This entry records a search for the biaxial strain in the (0001) plane at which Mo2Te3Se (P3m1) has a band gap of 0.508 eV, to within 0.009 eV. All runs use rev-vdW-DF2 in Quantum ESPRESSO 7.5. No settings other than -0.75, 0, +0.75 and +1.5 % could be computed in this series.

Starting at 0 %, the calculation yielded 0.535 eV. The value exceeds the target, and one run alone does not indicate the direction. A second run at -0.75 % gave 0.566 eV. A straight line through the last two runs reaches the target at about +0.65 %. The nearest available setting, +0.75 %, gave 0.509 eV. The result agrees with the target of 0.508 eV within the tolerance, so no further runs are needed. The search took three runs.